Searching point defects in crystals that contain selenium for a target change in volume per atom

Using PBE+D3(BJ) in VASP, we look through 12 point defects in crystals that contain selenium one by one for a change in volume per atom of 1.581 %, within 0.200 %. The distance to the site's neighbours of each candidate is already known from earlier calculations and is listed below.

<table>
<tr><th>candidate</th><th>crystal structure</th><th>defect</th><th>mean distance to neighbours (Å)</th></tr>
<tr><td>Sn2Te2SeS</td><td>P3m1</td><td>25% Bi</td><td>2.9253</td></tr>
<tr><td>Pt3Se5S</td><td>P3m1</td><td>P-doped, cell of 36 atoms</td><td>2.4363</td></tr>
<tr><td>W4Se7S</td><td>P3m1</td><td>In-doped, cell of 36 atoms</td><td>2.7218</td></tr>
<tr><td>HfSeS</td><td>P2/m</td><td>I-doped, cell of 24 atoms</td><td>2.9474</td></tr>
<tr><td>MgAl2Se2S2</td><td>R-3m</td><td>12.5% I, −2.4% biaxial strain in the (0001) plane</td><td>2.8067</td></tr>
<tr><td>TaMoTe2Se2</td><td>Cm</td><td>Cl-doped, cell of 24 atoms</td><td>2.5158</td></tr>
<tr><td>Pt5Te4Se5S</td><td>Cm</td><td>20% Sb</td><td>2.9502</td></tr>
<tr><td>WMoSe3S</td><td>P3m1</td><td>In-doped, cell of 24 atoms</td><td>2.6263</td></tr>
<tr><td>In2SeS</td><td>P-6m2</td><td>I-doped, cell of 32 atoms</td><td>3.0021</td></tr>
<tr><td>TiSn2Se6</td><td>P-3m1</td><td>Ga-doped, cell of 36 atoms</td><td>2.6118</td></tr>
<tr><td>ScSbTe2Se</td><td>R3m</td><td>25% Cl</td><td>2.7077</td></tr>
<tr><td>ZrHfSeS3</td><td>P3m1</td><td>Sb-doped, cell of 36 atoms</td><td>2.9335</td></tr>
</table>

For point defects in crystals that contain selenium, previous results suggest that the change in volume per atom is usually larger when the distance to the site's neighbours is larger. This steers the search. The search begins with Sb-doped ZrHfSeS3, giving 0.380 %. Since the value is too low, a crystal with a larger distance to the site's neighbours comes next. That is I-doped In2SeS, at 3.0021 Å, and it yields 1.678 %. That matches the target of 1.581 %, and the search stops after two runs.